Tuning the surface energy of TiSi2 (Cmcm) by thickness of a film with (001) faces

TiSi2 (Cmcm): which thickness of a film with (001) faces gives a surface energy of 1.83 J/m², to within 0.01 J/m²? Calculations with PBEsol in GPAW should answer this. Possible settings for the runs: 3.6, 5.3, 7.1 and 8.9 Å only.

Run 1, at 3.6 Å, gives 1.94 J/m². An end setting was used first and its value is too high. Only one side is left to search, and 5.3 Å comes next, with 1.93 J/m². Not there yet, though the trend is right. The run at 7.1 Å gives 1.86 J/m². Still short of the target after the last step, so further in the same direction, to 8.9 Å. Result: 1.83 J/m². That meets the target of 1.83 J/m² within tolerance. No further runs needed.